This study searches 8 crystals that contain aluminium for a minimum direct gap of 1.26 eV within 0.10 eV. Each candidate is evaluated in turn with LDA as implemented in FLEUR. Structural relaxation was carried out beforehand at the PBEsol level. Known values of the mean atomic mass for all candidates are summarised as follows.

| candidate | structure | mean atomic mass (u) |
|---|---|---|
| Al5InAs6 | P3m1 | 58 |
| ScAl2InN4 | P3m1 | 34 |
| Al5InSb6 | P3m1 | 82 |
| Al2BSbP2 | P3m1 | 41 |
| Cs2NaAlCl6 | Fm-3m | 53 |
| Al5InP6 | P3m1 | 36 |
| ScAl2Ga3N6 | P31m | 33 |
| Al2O3 | R-3c | 20 |

In the case of crystals that contain aluminium, earlier work shows that a higher mean atomic mass is largely associated with a smaller minimum direct gap, and the search is steered accordingly.

We begin with Cs2NaAlCl6, for which the minimum direct gap is 3.88 eV.

As this exceeds the target, a crystal with a higher mean atomic mass is chosen next: Al5InSb6, with 82 u, which gives 0.74 eV.

The result is below the target, so Al5InAs6, with a lower mean atomic mass of 58 u, is calculated next and gives 0.90 eV.

On the basis of the results obtained and the rule guiding the search, the sought crystal is expected to have a mean atomic mass between 53 u and 58 u. None of the remaining untested candidates falls within this interval, and the search therefore ends without a match after three runs. The closest result was obtained for Al5InAs6, at 0.90 eV.